Search over pressure for a chosen density of ZnCO3 (R-3c)

At which pressure does the density of ZnCO3 (R-3c) come to 4.35 g/cm³, within 0.02 g/cm³? This was answered with PBE calculations in GPAW. Runs were possible only at 0, 2.5, 5 and 10 GPa.

At 0 GPa, the first run gave 4.26 g/cm³. The last value came out too low. As pressure raises the density, the appropriate side was clear, and 5 GPa produced 4.44 g/cm³. A linear estimate from the last two runs put the target near 2.5 GPa. The run at 2.5 GPa, the closest setting available, gave 4.35 g/cm³. The tolerance was met at this point, and the search for 4.35 g/cm³ was complete.